Calculations with PBE in VASP are run on one candidate at a time to find which of 9 crystals that contain potassium has an elastic constant C12 of 14.8 GPa, within 2.0 GPa.

Earlier calculations give the following volume per atom for each candidate.

| candidate | volume per atom (Å³) |
|---|---|
| K2Se (antifluorite) | 38.821 |
| CsKI2 (P-3m1) | 53.200 |
| Rb2KCrF6 (Fm-3m) | 18.035 |
| K2Pb2SbP (P3m1) | 36.122 |
| KAgSnF6 (F-43m) | 19.474 |
| KScPBr (R3m) | 27.152 |
| K2Sn2SbP (P3m1) | 34.089 |
| KCoF3 (cubic perovskite) | 13.846 |
| KLaHf2O6 (P4/mmm) | 14.017 |

Earlier results for crystals that contain potassium show that those with a larger volume per atom mostly have a lower elastic constant C12, which guides the choice.

Candidate one is KCoF3: 59.8 GPa.

Above target. Next is K2Se, whose volume per atom is larger, at 38.821 Å³. It returns 9.3 GPa.

Drawing a straight line through the last two points gives a volume per atom of roughly 36.101 Å³. Nearest among the rest is K2Pb2SbP (36.122 Å³), yielding 12.3 GPa.

The straight line through the two latest results meets the target at a volume per atom near 33.873 Å³. The next candidate, K2Sn2SbP (34.089 Å³), returns 14.4 GPa.

Target met: K2Sn2SbP gives 14.4 GPa, after four runs in all.